# Searching crystals that contain oxygen for a target volume per atom

This part of the data set looks for a crystal among 13 crystals that contain oxygen whose volume per atom is 13.2 Å³, to within 0.5 Å³. Candidates are calculated one after the other with LDA in VASP. The table below gives the mean atomic mass of each candidate, which was already known before the search began.

```
candidate           structure  mean atomic mass (u)
TiCO3                    R-3c                    22
Ba2V3Tl5O12             P-42m                    75
TiO2                 I4_1/amd                    27
BaFeO3       cubic perovskite                    48
Ta3Au2AsO13                Cm                    64
CaO                 NiAs type                    28
LuIO                   P4/nmm                   106
KTaO3        cubic perovskite                    54
BaTiO3                     Cm                    47
Ti3O4                  I4/mmm                    30
Na3BrO                  Pm-3m                    33
SrFeO3       cubic perovskite                    38
BiClO                  P4/nmm                    87
```

Since earlier results for crystals that contain oxygen show that those with a higher mean atomic mass mostly also have a larger volume per atom, the mean atomic mass served as a guide in choosing the next candidate. The search begins with LuIO, and the calculation gives 21.4 Å³. To bring the value down, the search turns to Ta3Au2AsO13, which has a lower mean atomic mass of 64 u. Its result is 13.4 Å³. This crystal is the one that was looked for, and the search stopped here.